Calculations with rVV10 in the unnamed code were used to determine the pressure at which the lattice parameter c of H11C16N3 (P-1) reaches 8.63 Å, within 0.02 Å. No settings other than 0, 1, 2 and 3 GPa were considered in the calculations.

First, a run at 0 GPa is performed, giving 8.87 Å. The next run used 2 GPa, which gave 8.62 Å. This setting was chosen on the side indicated by physics, since pressure usually shortens the lattice parameters and the preceding value was too high. The target 8.63 Å is thereby reached within the tolerance, and no further runs were made. By interpolation between the runs, a value of exactly 8.63 Å corresponds to about 1.92 GPa.